For Ta2Nb3As5 (C2/m), the pressure giving a density of 9.71 g/cm³ within 0.04 g/cm³ is sought through PBEsol calculations in the unnamed plane-wave code. Runs are available at 0, 3, 6 and 9 GPa and at no intermediate values.

A first calculation at 0 GPa returns 9.19 g/cm³.

The value so far is too low. Since pressure raises the density, the next run uses 3 GPa and gives 9.42 g/cm³.

Next comes 6 GPa, the setting closest to the linear estimate of about 6.8 GPa. It gives 9.63 g/cm³.

Since the previous step did not go far enough, 9 GPa is tried and returns 9.84 g/cm³.

Since neither 6 GPa nor 9 GPa gives a result within the tolerance, no setting is found, even though these neighbours bracket the target of 9.71 g/cm³. The closest is 6 GPa, at 9.63 g/cm³. By linear interpolation, the target corresponds to about 7.1 GPa.